A series of PBE calculations with VASP 6.6.1 was used to identify the biaxial strain in the (100) plane at which the maximum atomic spin moment of V3CrO8 (C2/m) comes to 2.56 μB, within 0.01 μB. Calculations are available only at the following settings: -1.5, 0, +1.5 and +3 %.

At +1.5 %, the calculation gives 2.53 μB.

This is too low, and since the direction of change is not yet known, a second run was made at +3 %. It gives 2.56 μB.

The result is within the tolerance, so no further runs were required.